We are given 12 crystals that contain silicon and wish to find one whose minimum direct gap lies within 0.2 eV of 2.5 eV. The minimum direct gap is computed for a single candidate at a time, with PBE0 in VASP 6.6.1. It should be borne in mind that the atomic positions and cell shapes come from a prior relaxation with PBEsol.

We start from the following table, which gives the known mean atomic mass of each candidate.

```
candidate     structure  mean atomic mass (u)
Ti3SiO8            Cmmm                  25.0
SiCO4             F-43m                  17.3
Mg4TiSiO8         F-43m                  21.5
Ti2SiPb3O9       P4/mmm                  59.3
Si3Ge3N8             R3                  29.6
Si3Ge3N8            P-6                  29.6
SiC         zinc blende                  20.0
SiGe3O8              C2                  31.2
Si3Ge2Sn           Imm2                  58.0
Si3Ge               R3m                  39.2
ZrHfSi2S8         I-4m2                  48.5
ZrHfSi2Se8        I-4m2                  79.8
```

For crystals that contain silicon, earlier results indicate that the minimum direct gap is mostly smaller where the mean atomic mass is higher. We let this steer the search. The first candidate is SiCO4, whose minimum direct gap comes out at 8.3 eV. To bring the value down, we move to Ti2SiPb3O9, whose mean atomic mass of 59.3 u is higher. Its result is 3.0 eV. Too high, so a higher mean atomic mass is wanted. We take ZrHfSi2Se8 (79.8 u), which yields 2.5 eV. That matches the target of 2.5 eV, so this crystal is the one sought.